# Share of O replaced by S required for a target lattice parameter b in CaZnO2 (Pmmn)

The share of O replaced by S at which the lattice parameter b of CaZnO2 (Pmmn) reaches 5.44 Å, within 0.03 Å, is sought by calculations with PBEsol in VASP. No settings other than 0, 25, 75 and 100 % can be used for runs.

At 100 %, a value of 5.49 Å is obtained in the first run. 75 % was chosen next and gave 5.42 Å. It was selected because the first run, made at an extreme setting, gave a value that was too high, which leaves only the settings on one side. With this, 5.44 Å is reached within the tolerance, and no further setting is tried. Exactly 5.44 Å is estimated, by interpolation, to be reached at about 82.1 %.